# Searching crystals that contain zinc for a wanted minimum direct gap

We search 15 crystals that contain zinc for one whose minimum direct gap equals 3.155 eV within 0.100 eV. Each candidate in turn gets a calculation with PBE in GPAW 26.7.0. A relaxation with r2SCAN precedes these calculations and supplies the structures.

Each candidate comes with a known mean atomic mass, as listed below:

| candidate | structure | mean atomic mass (u) |
|---|---|---|
| TiZnO3 | R-3 | 32.25 |
| Zn3CdTe2S2 | Cmm2 | 78.48 |
| ZnCO3 | R-3c | 25.08 |
| ZnCS3 | R-3c | 34.71 |
| Zn3Cd3SeS5 | P3m1 | 64.39 |
| MgZnO2 | C2/m | 30.42 |
| ZnCdC2O6 | R-3 | 29.78 |
| ZnGeO3 | R3c | 37.20 |
| Zn2CdHgS4 | Cm | 71.50 |
| HfZnO3 | R3c | 58.37 |
| Zn2BeSeS2 | Imm2 | 47.14 |
| Zn2Cd3HgS6 | Cm | 71.75 |
| ZnSiP2 | I-42d | 38.85 |
| ZnSe | zinc blende | 72.18 |
| Zn6Te4SeS | P3 | 84.48 |

The choice follows a trend from earlier results for crystals that contain zinc: those with a higher mean atomic mass mostly have a smaller minimum direct gap. We begin with ZnCS3 and obtain 1.087 eV. Since the value is too low, we choose ZnCO3, with a lower mean atomic mass of 25.08 u. The calculation gives 4.667 eV. The last two points, on a straight line, place the target near a mean atomic mass of 29.15 u. We choose ZnCdC2O6, whose mean atomic mass of 29.78 u comes closest, and obtain 4.125 eV. Since the value is too high, we choose TiZnO3, with a higher mean atomic mass of 32.25 u. The calculation gives 3.123 eV. So the search ends here, with the crystal it looks for.